Here is the search for a Debye temperature of 191.6 K, within 9.0 K, among 12 crystals that contain tellurium. The Debye temperature was calculated for one candidate at a time, with PET-OMat-S in UPET.

Earlier calculations already give us the volume per atom for every candidate, listed here:

| candidate | volume per atom (Å³) |
|---|---|
| ZnHg2Te3 (C2) | 31.77 |
| Mn4GeTe5 (R-3m) | 24.85 |
| Zr6TeSe5 (P-62m) | 20.67 |
| Mg2Cd2TeSeS2 (Amm2) | 27.99 |
| Zn5TeSeS3 (R3m) | 22.63 |
| Li2AlGaTe4 (Pc) | 30.70 |
| Zn3CdHgTe5 (Cm) | 32.18 |
| Sn2Pb2Te3Se (I4/mmm) | 33.07 |
| MgCd2Te3 (I-4m2) | 35.72 |
| Ru2TeSe3 (P2_1) | 19.13 |
| Mg3ZnCdTe5 (Pm) | 33.89 |
| MgCd5Te3Se3 (P3m1) | 32.58 |

Within crystals that contain tellurium, earlier results point to a lower Debye temperature for those with a larger volume per atom in most cases, so I used that as a guide.

1. The first candidate was MgCd5Te3Se3, with a Debye temperature of 170.6 K.
2. The value falls short, which calls for a smaller volume per atom. Li2AlGaTe4, with 30.70 Å³, gave 191.0 K.

This crystal fits the target, so no further candidates needed checking.